### Search over pressure for a chosen density of GdN (rock salt)

The aim was to find the pressure at which the density of GdN (rock salt) reached 9.59 g/cm³, within 0.03 g/cm³. This was determined by calculations with SevenNet-l3i5 in SevenNet. The runs were restricted to the following settings: 0, 4, 8 and 12 GPa.

The run at 0 GPa came first and gave 9.16 g/cm³. The value so far was too low. Since pressure raises the density, the next run used 4 GPa, which gave 9.39 g/cm³. From the last two runs, a linear estimate placed the target at roughly 7.5 GPa. The nearest setting available was 8 GPa, which gave 9.61 g/cm³. With this value inside the tolerance, the search was complete after three runs.

Each of the runs described above appears in the table below, in the order in which it was made.

```
pressure (GPa)  density (g/cm³)
0                          9.16
4                          9.39
8                          9.61
```